The aim is to find the share of Sb replaced by P at which AlSb (zinc blende) attains a maximum zone-centre vibration frequency of 435 cm⁻¹ (tolerance 5 cm⁻¹). Calculations with PBEsol in VASP 6.6.1 are used to answer this. The runs were restricted to 0, 25, 50, 75 and 100 %, and no other settings can be evaluated.

The first run, at 50 %, gives 383 cm⁻¹. The value falls short of the target, and one run alone does not indicate the direction of change. A second run at 25 % yields 363 cm⁻¹. The last step went the wrong way, so 100 %, on the other side, is tried next. It gives 434 cm⁻¹. This meets the target within the tolerance. The search concludes after three runs.